# Finding the biaxial strain in the (010) plane at which Co2Sb2SO (Pm) reaches a target density

For Co2Sb2SO (Pm), the biaxial strain in the (010) plane is sought at which the density comes to 7.139 g/cm³, with a tolerance of 0.010 g/cm³. Each run is a PBE calculation in VASP 6.6.1. Calculations are available only at -1.5, -0.75, 0, +0.75 and +1.5 %.

The first run, at 0 %, gives 7.086 g/cm³. So far the value is too low. It is known that stretching a crystal usually lowers its density. The next run accordingly used −1.5 % and obtained 7.205 g/cm³. A straight line through the last two runs reaches the target at about −0.67 %. The nearest available setting is −0.75 %, which gives 7.146 g/cm³. The value falls within the tolerance, which ends the search after three runs.

The table below lists all runs described above in the order in which they were carried out.

| strain (%) | density (g/cm³) |
|---|---|
| 0 | 7.086 |
| −1.5 | 7.205 |
| −0.75 | 7.146 |